Aim: find the pressure at which InP (zinc blende) has a minimum direct gap of 1.676 eV, within 0.020 eV, using G0W0@PBE in VASP 6.6.1. Structures come from an earlier relaxation with PBEsol. The only available settings are 0, 2, 4 and 6 GPa.

The first run, at 4 GPa, gives 1.540 eV. That is too low, and one run does not show which way to go, so a second run follows at 6 GPa: 1.681 eV. This meets the target of 1.676 eV within tolerance, and no further runs are needed.